Choosing among crystals of two elements by their shear moduli

We search 12 crystals of two elements for a shear modulus of 66.88 GPa, allowing 3.00 GPa. The candidates are calculated one after another with PET-OMAD-S, using UPET 0.3.1.

For each candidate the volume per atom is already known from earlier calculations:

| candidate | structure | volume per atom (Å³) |
|---|---|---|
| LiAu3 | Cu3Au type | 15.776 |
| AlAs | zinc blende | 22.900 |
| InRh | CsCl type | 16.206 |
| LiCu2 | CdI2 type | 11.819 |
| YTe | rock salt | 27.947 |
| TaNi3 | I4/mmm | 11.898 |
| Si7Ge5 | P3m1 | 21.026 |
| OsS2 | Pnnm | 15.243 |
| InAs | wurtzite | 28.274 |
| NbRe2 | CdI2 type | 15.448 |
| CaSi2 | CdI2 type | 20.676 |
| TiSi2 | Fddd | 13.787 |

For crystals of two elements, earlier results show that volume per atom and shear modulus mostly move in opposite directions: a larger volume per atom usually means a lower shear modulus. The choice follows from this. For the first candidate, NbRe2, the calculation gives 89.78 GPa. To bring the value down, we pick a crystal whose volume per atom is larger: CaSi2, at 20.676 Å³. The result is 26.75 GPa. From a straight line through the two latest results, we expect the target near a volume per atom of 17.347 Å³. The nearest remaining candidate is InRh, with 16.206 Å³, which gives 31.84 GPa. To bring the value up, we pick a crystal whose volume per atom is smaller: LiAu3, at 15.776 Å³. The result is 41.64 GPa. We can now state the result of the search. Based on what has been computed and on the rule that directed the choices, the volume per atom we are looking for lies between 15.448 Å³ and 15.776 Å³. No untried candidate falls within these limits. The closest result remains that of NbRe2, at 89.78 GPa.